Among 15 crystals of space group R3, I looked for one with a formation energy of -0.9489 eV/atom, within 0.0900 eV/atom. I calculated the formation energy with SevenNet-0+D3(BJ) in SevenNet, one candidate at a time.

Each candidate's volume per atom is known from earlier calculations and is given in the following table.

```
candidate,volume per atom (Å³)
MgCdGe2O6,10.66
Li2TaNbO6,10.66
ZnCdSiGeO6,10.35
NaLiTa2O6,11.37
Sc2Br3F3,22.93
ZnPO3,14.49
Mg2TiSiO6,9.54
AlGa2InO6,10.21
MgCdSn2O6,12.31
ScGa2InO6,11.08
HfZn2SnO6,11.67
Al3GaO6,8.90
SrCa2Ga3Ge3H3,17.52
Al2GaInS6,18.28
GaIn6Sb7,34.11
```

In my earlier results for crystals of space group R3, those with a larger volume per atom mostly also have a higher formation energy. I used this to guide the choice, but only within crystals of space group R3. I started with MgCdSn2O6, whose formation energy came out as -1.8889 eV/atom. Too low. I picked Al2GaInS6 next, with a larger volume per atom of 18.28 Å³, and obtained -0.8905 eV/atom. The value is close enough to -0.9489 eV/atom, so this crystal is the one I wanted, found after two runs.